## Lattice parameter a of Mo5SiB2 (I4/mcm) as a function of pressure

The pressure is varied until the lattice parameter a of Mo5SiB2 (I4/mcm) equals 5.956 Å to within 0.003 Å. Each run is a calculation with PBEsol in GPAW 26.7.0. Calculations are available only at the following settings: 0, 2.5, 5, 7.5 and 10 GPa.

At 0 GPa, the starting point, the calculation returns 6.000 Å. With the value too high, the relation that pressure usually shortens the lattice parameters determines the side on which to continue. The run at 5 GPa returns 5.969 Å. On a linear estimate from the last two runs, the target lies near 7.1 GPa. The closest setting available is 7.5 GPa, and the result there is 5.954 Å. The deviation from 5.956 Å is within the tolerance. The search is therefore complete after three runs.

For reference, all runs described above are summarised below in chronological order.

| pressure (GPa) | a (Å) |
|---|---|
| 0 | 6.000 |
| 5 | 5.969 |
| 7.5 | 5.954 |